Among 14 films that contain oxygen, one with a minimum direct gap of 1.074 eV, within 0.100 eV, is sought. Calculations use r2SCAN in VASP 6.6.1, one candidate per run.

Known mean nearest-neighbour distances of the candidates, from earlier calculations, are as follows.

| candidate | crystal structure | film | mean nearest-neighbour distance (Å) |
|---|---|---|---|
| HfTiO4(001) | C2/m | 19.4 Å | 1.8996 |
| Mg4ZnO5(100) | C2/m | 8.6 Å | 1.9572 |
| Na2TeO3(100) | Pma2 | 21.2 Å | 2.0274 |
| Cs2O(11-20) | R-3m | 4.1 Å | 2.6519 |
| SiGeO4(001) | P-42_1m | 5.6 Å | 1.6838 |
| Sr2MgWO6(100) | I4/m | 5.5 Å | 1.9527 |
| ZnSn2O3(100) | C2/m | 4.4 Å | 2.0145 |
| ZrHfO4(010) | Pmmn | 7.1 Å | 2.0120 |
| BeO(001) | P4_2/mnm | 5.4 Å | 1.5511 |
| MgO(11-20) | wurtzite | 8.3 Å | 1.9282 |
| CaWO4(101) | I4_1/a | 9.5 Å | 1.8852 |
| SiGeN2O(010) | Cc | 11.3 Å | 1.6815 |
| BaGeO3(001) | P2_12_12_1 | 19.3 Å | 1.9252 |
| MgSiO3(11-20) | R3c | 7.3 Å | 1.7225 |

Among films that contain oxygen, mean nearest-neighbour distance and minimum direct gap mostly move in opposite directions in earlier results: a larger mean nearest-neighbour distance goes with a smaller minimum direct gap. The search uses this.

First run: SiGeN2O(010), giving 2.980 eV.

The last value is too high. Moving to a larger mean nearest-neighbour distance, the next candidate is ZrHfO4(010), with 2.0120 Å. It gives 4.106 eV.

The value for ZrHfO4(010) is further from the target than before, which the rule of thumb does not predict. Other factors besides the mean nearest-neighbour distance apply, and the search proceeds. Since the value exceeds the target, Cs2O(11-20) is chosen next for its larger mean nearest-neighbour distance of 2.6519 Å. Result: 1.040 eV.

The target of 1.074 eV is met by this crystal, and the search stops here.